# Finding the pressure that gives Ta3Re7 (P3m1) a chosen lattice parameter a

This part searches for a value of the pressure that brings the lattice parameter a of Ta3Re7 (P3m1) to 2.8446 Å. Results within 0.0010 Å count as a match. The method is SevenNet-0, and the program is SevenNet 0.13.0. We were limited to runs at 0, 2, 4 and 6 GPa.

I started at 0 GPa. This gives 2.8525 Å. So far the result is too high. Since pressure usually shortens the lattice parameters, the next setting should be 4 GPa. The run with 4 GPa gives 2.8382 Å.

Following a straight line through the last two points, the target lies near 2.2 GPa. The next run is therefore at 2 GPa. It gives 2.8452 Å. This is within the tolerance. The search is complete.